Our target is a volume per atom of 13.82 Å³ for SrNb2PbO6 (P4/mmm), with a tolerance of 0.04 Å³. The setting we vary is the biaxial strain in the (001) plane, and each run uses PBE in Quantum ESPRESSO. Calculations are available only at the following settings: 0, +1, +2 and +3 %.

The first run, at 0 %, gives 13.52 Å³.
The current value is too low. Since stretching a crystal usually gives it more volume, the next setting has to lie on the side that corrects this, which is +1 %. It gives 13.70 Å³.
A linear estimate based on the last two runs points to about +1.7 %. At +2 %, the closest setting available, we obtain 13.89 Å³.
Since +1 % and +2 % are neighbours and their results enclose 13.82 Å³ without either being within the tolerance, no available setting satisfies the criterion. The closest result, 13.89 Å³, comes from +2 %. A straight line drawn between the two results meets the target at about +1.6 %.